**Search over pressure for a target band gap in In2SeS (P3m1)**

For In2SeS (P3m1), the pressure was sought at which the band gap equals 1.884 eV to within 0.010 eV, using GPAW 26.7.0 with PBE0@PBE. The crystal structures used here had previously been relaxed with PBE+D3(BJ). Calculations are available only at 0, 1.5, 3 and 4.5 GPa.

The first setting tested was 3 GPa, giving 1.982 eV. A value above the target was obtained, and one run alone gives no direction, so 0 GPa was tried next, with the result 1.830 eV. From a straight line through the last two points, the target is expected at approximately 1.1 GPa, so the nearest available setting, 1.5 GPa, was used next, giving 1.883 eV. This lies within the tolerance, and the search was completed.